Which pressure brings the lattice parameter a of BiSbTe3 (R3m) to 3.987 Å, within 0.020 Å? Calculations with PBEsol, done in VASP 6.6.1, settle this. The choice of setting is limited to 0, 2, 4, 6 and 8 GPa.

At 0 GPa, the first run gives 4.418 Å. Result so far: too high. From physics, pressure usually shortens the lattice parameters. The search therefore continues with 4 GPa, which gives 4.291 Å. Right direction, too short a step. Next run further on, at 6 GPa: 4.224 Å.

The step helped, but more is needed. At 8 GPa, the run gives 3.977 Å. This is within the tolerance. The search ends. Interpolating between runs, the setting for exactly 3.987 Å is about 7.92 GPa.